There are 12 crystals of three elements to choose from, and the aim is a minimum direct gap of 0.543 eV, within 0.100 eV. Each candidate's minimum direct gap is computed separately at the LDA level in VASP.

The formation energy of every candidate is already known from previous calculations. The values are as follows.

| candidate | structure | formation energy (eV/atom) |
|---|---|---|
| Zn5Se2S3 | R3m | -0.7880 |
| Ru4Si3Ge | R3 | -0.5809 |
| NaCdP | P6_3mc | -0.2509 |
| ZrHfO4 | P-4m2 | -3.9290 |
| Si3SnO8 | P3 | -2.7230 |
| Al3P3N8 | P-6 | -1.0622 |
| SnSiO4 | Pc | -2.3674 |
| Sc5InN6 | P-3m1 | -1.9210 |
| SiGeS4 | P-4m2 | -0.5281 |
| HgSnS3 | R-3 | -0.3892 |
| Zr3GeO8 | Pmm2 | -3.3162 |
| Zr3TiSe8 | Pmm2 | -1.0283 |

Earlier results for crystals of three elements show that those with a higher formation energy mostly have a smaller minimum direct gap, and this guides the choice of candidate.

The calculation for Si3SnO8, the first candidate, yields 3.454 eV. To lower the result, a candidate with a higher formation energy is needed, and HgSnS3 (-0.3892 eV/atom) is calculated next, giving 0.579 eV. As the value lies within the tolerance of the target, this crystal is the one sought, found after two runs.